At which shear strain between [100] and [001] does the mean nearest-neighbour distance of TiTaRu2 (P4/mmm) come to 2.6468 Å? The tolerance is 0.0020 Å. To answer this, I ran PBEsol calculations in the unnamed code. Results can be computed for 0, +1.5, +3 and +4.5 %, but not for any other setting.

I started at 0 %. This gives 2.6604 Å. A value above the target at the end of the range leaves only one direction open. The run with +3 % comes next and gives 2.6337 Å. A linear estimate from the last two runs puts the target near +1.5 %. The closest setting I can use is +1.5 %. The result there is 2.6470 Å. This result is within the tolerance of the target. The search ends here.